**Finding a crystal with a required mean nearest-neighbour distance among crystals of space group Cm**

Our question is which of 11 crystals of space group Cm has a mean nearest-neighbour distance equal to 2.403 Å, within a tolerance of 0.020 Å. We answer it by calculating one candidate at a time, with PBEsol in GPAW. Before we begin, we collect the known values of mean atomic mass for all candidates in a table.

| candidate | mean atomic mass (u) |
|---|---|
| Sc3AlInN5 | 34.67 |
| BeCd4Te3Se2 | 99.94 |
| TaNbAl4Ni2 | 62.40 |
| AlSbP2 | 52.67 |
| Au2HgSiTe3S | 129.68 |
| Si3GeSnC3 | 38.95 |
| Al6AsP5 | 32.64 |
| Al3In5AsP7 | 59.17 |
| LaTi2BiO6 | 53.96 |
| Zn2Be2Te3S | 70.46 |
| Ge6TeSeS4 | 64.22 |

Earlier results for crystals of space group Cm show that those with a higher mean atomic mass mostly have a larger mean nearest-neighbour distance. We use this trend to guide our choice.

Our starting candidate is Si3GeSnC3, whose mean nearest-neighbour distance is found to be 1.999 Å.

The result falls short of the target. Following the rule of thumb, we move to a higher mean atomic mass and calculate BeCd4Te3Se2, whose mean atomic mass is 99.94 u. The result is 2.548 Å.

This is too high, so we next choose a crystal with a lower mean atomic mass: Ge6TeSeS4, whose mean atomic mass is 64.22 u. It gives 2.551 Å.

The value for Ge6TeSeS4 lies further from the target than before, so the mean atomic mass cannot be the only consideration. We nevertheless continue with the search. Since the value is too high, the next candidate should have a lower mean atomic mass. We take AlSbP2 (52.67 u) and find 2.414 Å.

Since the value lies within the tolerance, this is the crystal we set out to find. In total the search required four runs.